At which strain along [001] under uniaxial stress does the minimum direct gap of AlHO2 (Pa-3) come to 6.466 eV, within 0.020 eV? We answered this with r2SCAN calculations in VASP. Only 0, +0.8, +1.6 and +2.4 % are available as settings for the runs.

We started at 0 %. This gives 6.496 eV.
An extreme setting was tried first. It gave a value that was too high, which left settings on one side only. The second run, with +1.6 %, gave 6.338 eV.
The target lies between the results at 0 % and +1.6 %. The next run is at +0.8 %, between the two. It gives 6.418 eV.
Neither 0 % nor +0.8 % gives a result within the tolerance, although the two settings are neighbours and the target of 6.466 eV lies between their results. The best result is 6.496 eV, for 0 %. A straight line through both results reaches the target at roughly +0.31 %.